Here we search for one setting. What shear strain ε_xy brings the energy above the undeformed crystal of CuI (zinc blende) to 0.5 meV/atom? We accept any result within 0.1 meV/atom. The runs use the unnamed code with LDA. Runs are possible at +0.29, +0.57, +0.86, +1.14, +1.43, +1.71 and +2 %, and at no other setting.

Run one, at +0.57 %, gives 0.3 meV/atom. So far the value is too low. Since the energy rises as the crystal is deformed further, the search moves to +1.14 %. That run gives 1.1 meV/atom. Now the target is bracketed. It falls between the values at +0.57 % and +1.14 %. We run at +0.86 %, in between. The result is 0.6 meV/atom. That meets the tolerance. No further runs are needed.